At which pressure does the lattice parameter a of CoSe (NiAs type) reach 3.5350 Å, within 0.0030 Å? We answer this with PBEsol calculations in VASP. Only a fixed set of settings can be used. These are 0, 2, 4 and 8 GPa.

The first setting is 8 GPa. It gives 3.4957 Å. The last run gives a value that is too low. The next setting follows from the fact that pressure usually shortens the lattice parameters. It is 4 GPa, and it gives 3.5217 Å. A linear estimate puts the target at about 2.0 GPa. We choose the nearest setting, 2 GPa. The run gives 3.5358 Å. It is within the tolerance. So three runs were enough to reach the target.

All runs described above are listed here in order.

```
pressure (GPa)   a (Å)
8               3.4957
4               3.5217
2               3.5358
```